The aim is to find which of 13 crystals that contain bismuth has a formation energy of -0.4196 eV/atom, within 0.0200 eV/atom. The formation energy is calculated for one candidate at a time, with rVV10 in Quantum ESPRESSO 7.5. The candidates are listed below together with their mean nearest-neighbour distance. Each value is taken from earlier calculations.

```
candidate    structure  mean nearest-neighbour distance (Å)
Bi2TeSe2            Cm                               2.9840
Bi4Te3            R-3m                               3.1560
GeBi2Se4           R3m                               2.8634
SnBiSbTe4          R3m                               3.1430
InGe2BiS5         P3m1                               2.6504
SnBiSbSe4          R3m                               2.9451
GeBi3SbSe7        P3m1                               2.9074
In2Bi2Te3S3         Pm                               2.8062
Bi4TeSe5            Cm                               2.9678
SnBiSbS4           R3m                               2.8167
SiPbBi2            R3m                               2.8858
InBiTeS2            Pm                               2.7660
Bi3As               Cm                               2.9268
```

The choice of candidates rests on earlier results for crystals that contain bismuth. In these, the formation energy is mostly higher where the mean nearest-neighbour distance is larger.

Bi3As is calculated first. The result is 0.0654 eV/atom. Since the result lies above the target, a crystal with a smaller mean nearest-neighbour distance is taken next: InGe2BiS5, at 2.6504 Å, which gives -0.4757 eV/atom. Since the result is too low, InBiTeS2 is chosen next for its larger mean nearest-neighbour distance of 2.7660 Å. It yields -0.4094 eV/atom. The target was -0.4196 eV/atom, and this result lies within the tolerance. This crystal is therefore the one that was sought.